We want to find the biaxial strain in the (0001) plane at which Cd2TeSe (P3m1) has a band gap of 0.25 eV, give or take 0.01 eV. To get there, we run PBE+D3 in VASP. Keep in mind that the choices are -1.5, 0, +1.5 and +3 %. We can't do a run at any other setting.

At 0 %, the result is 0.22 eV.

The value is below the target, but one run doesn't tell us which way to move. At -1.5 % we get 0.18 eV.

A linear estimate based on the last two runs says about +1.1 %. The nearest setting we have is +1.5 %, giving 0.25 eV.

So we're within the tolerance, and that ends the search.

Here are all the runs from above, in the order we did them.

| strain (%) | band gap (eV) |
|---|---|
| 0 | 0.22 |
| -1.5 | 0.18 |
| 1.5 | 0.25 |